Finding the biaxial strain in the (0001) plane that gives Mn3Fe2Pt (P-3m1) a chosen volume per atom

Calculations with PBEsol, run in GPAW 26.7.0, can tell us at which biaxial strain in the (0001) plane the volume per atom of Mn3Fe2Pt (P-3m1) comes to 12.104 Å³, within a tolerance of 0.030 Å³. It helps to keep in mind that the calculations cover just -3.6, -2.4, -1.2 and 0 %, and nothing beyond these settings.

The first run, at -2.4 %, gives 11.702 Å³.
With the current result too low, physics offers a clear hint: stretching a crystal usually gives it more volume. Following that hint, the search moves to -1.2 %, which gives 11.885 Å³.
Drawing a straight line through the two most recent results points to about +0.2 %. We take the closest setting, 0 %, and get 12.083 Å³.
This is close enough to the target of 12.104 Å³, so the search stops after three runs.